# Finding the share of Sb replaced by Si that gives GaInSb2 (P3m1) a chosen lattice parameter a

For GaInSb2 (P3m1), the lattice parameter a should reach 4.504 Å, give or take 0.009 Å. The setting varied is the share of Sb replaced by Si, and each run uses PBE in VASP 6.6.1. Runs are available only at the following settings: 0, 5.56, 12.5 and 25 %.

The first run, at 12.5 %, gives 4.442 Å. The value is below the target, and a single run cannot tell the direction. A second run at 0 % gives 4.533 Å.

A linear estimate from the last two runs points to about 4.0 %. The run is made at 5.56 %, the nearest available setting, and yields 4.500 Å. With 4.500 Å at 5.56 %, the target of 4.504 Å is met, after three runs in total.